This search covers 9 films that contain arsenic. We seek an ionisation energy of 8.3 eV within 0.2 eV. Each candidate is calculated in turn with HSE06 in VASP. The structures come from an earlier relaxation with PBEsol.

The table lists the band gap of each candidate, taken from earlier calculations.

```
candidate         crystal structure                    film  band gap (eV)
KSn2AsBr2(11-20)              P-6m2                   6.3 Å           0.57
Al2AsP(11-20)                  P3m1                   5.9 Å           1.76
AlAs(110)               zinc blende                  14.1 Å           1.48
BiAsO4(001)                  I4_1/a                   5.8 Å           4.01
Na2Mg2SbAs(110)                Pmma                   4.5 Å           1.58
Al2BAs2P(010)                     –  11 Å, P at the surface           1.29
NaAsClF5(001)                     –  8 Å, Cl at the surface           5.44
LiBeAs(100)                  P4/nmm                   3.7 Å           2.07
In2AsP(11-20)                   R3m                   8.5 Å           1.77
```

Earlier results for films that contain arsenic show that a larger band gap mostly goes with a higher ionisation energy. This guides the choice.

We start with In2AsP(11-20). It gives 5.4 eV. Since this is too low, a crystal with a larger band gap is taken next: BiAsO4(001), with a band gap of 4.01 eV, which gives 8.2 eV. The tolerance is met. The search is complete after two runs.